# A step-by-step search among films with (11-20) faces for a target surface energy

In this example we search among 10 films with (11-20) faces. The goal is a surface energy of 1.212 J/m², within 0.040 J/m². We run PET-OMAD-S calculations in UPET, one candidate after another. Earlier calculations give the mean nearest-neighbour distance of each candidate. The table below lists these values.

```
candidate          crystal structure    film  mean nearest-neighbour distance (Å)
YGa2(11-20)                   P6/mmm  10.6 Å                               2.6679
Au2Ge2Te5(11-20)               P-3m1   6.3 Å                               2.7029
CdS(11-20)                 NiAs type  11.5 Å                               2.6077
Ti2CN(11-20)                    R-3m   6.1 Å                               1.9809
GeSnPCl(11-20)                   R3m   5.9 Å                               2.4782
RbLaCl4(11-20)                  R-3m  10.2 Å                               2.8638
ZnS(11-20)                  wurtzite   7.7 Å                               2.2624
In2CN(11-20)                    R-3m  10.0 Å                               2.2879
GaInSb2(11-20)                  P3m1   6.7 Å                               2.6792
ZrHfRu2Sb2(11-20)                R3m   8.8 Å                               2.6099
```

Earlier work on films with (11-20) faces gives us a hint. If the mean nearest-neighbour distance is larger, the surface energy is mostly lower. We follow this hint when choosing.

First we calculate ZrHfRu2Sb2(11-20). The result is 1.472 J/m². This result is too high. So we pick a crystal with a larger mean nearest-neighbour distance. We choose YGa2(11-20), whose mean nearest-neighbour distance is 2.6679 Å. It gives 1.229 J/m². Here we have found the crystal we were looking for. No more candidates need checking.